Goal: find the pressure at which the density of Sb2S (Cmce) is 6.7 g/cm³, give or take 0.1 g/cm³. The calculations are done with PBEsol in VASP. Only a fixed set of settings is available for runs, namely 0, 2, 4 and 6 GPa.

We start at 0 GPa and get 6.2 g/cm³. We know that pressure raises the density. With the current value too low, that points toward 2 GPa, which comes out at 6.4 g/cm³.

The step helped but did not get us there, so we push on to 4 GPa, which gives 6.7 g/cm³. This falls inside the tolerance, so the search is finished.

For reference, this is the full list of runs, oldest first:

| pressure (GPa) | density (g/cm³) |
|---|---|
| 0 | 6.2 |
| 2 | 6.4 |
| 4 | 6.7 |